**Matching a specified band gap among films that contain scandium**

Target: band gap of 1.56 eV, tolerance 0.10 eV. Candidates: 11 films that contain scandium. Method: r2SCAN+D3(BJ)-ATM. Program: the unnamed code. Calculations are made one candidate at a time.

The candidates and their mean nearest-neighbour distance, as obtained in earlier calculations:

| candidate | crystal structure | film | mean nearest-neighbour distance (Å) |
|---|---|---|---|
| ScVO4(001) | I4_1/a | 13.2 Å | 1.7881 |
| Sc4InN5(110) | I4/mmm | 6.8 Å | 2.2035 |
| YSc4GaN6(110) | – | 9 Å, Ga at the surface | 2.1632 |
| ScN(001) | rock salt | 15.8 Å | 2.2087 |
| Sc6TeO12(11-20) | R-3 | 9.2 Å | 1.9616 |
| ScAlN2(110) | P4/mmm | 15.0 Å | 2.0932 |
| ScIn2Cu3O6(010) | C2/m | 14.8 Å | 1.8948 |
| ScInN2(11-20) | P3m1 | 7.1 Å | 2.0587 |
| Sc3AlN4(11-20) | R-3m | 4.6 Å | 2.0559 |
| CuScO2(11-20) | R-3m | 6.4 Å | 1.8614 |
| Sc5As4Se(110) | I4/m | 12.1 Å | 2.6140 |

The choice is guided by earlier results for films that contain scandium: in these, the band gap is mostly smaller where the mean nearest-neighbour distance is larger.

Starting with Sc5As4Se(110), the calculation yields a band gap of 0.00 eV.

The value is too low. ScN(001), with its smaller mean nearest-neighbour distance of 2.2087 Å, is calculated next and yields 0.31 eV.

Since the value falls short of the target, the search moves to a smaller mean nearest-neighbour distance. Sc6TeO12(11-20), at 1.9616 Å, gives 3.80 eV.

Joining the last two results by a straight line gives a mean nearest-neighbour distance of about 2.1202 Å for the target. The closest candidate left is ScAlN2(110), at 2.0932 Å, which yields 1.52 eV.

The search is complete: the crystal sought has been identified after four runs.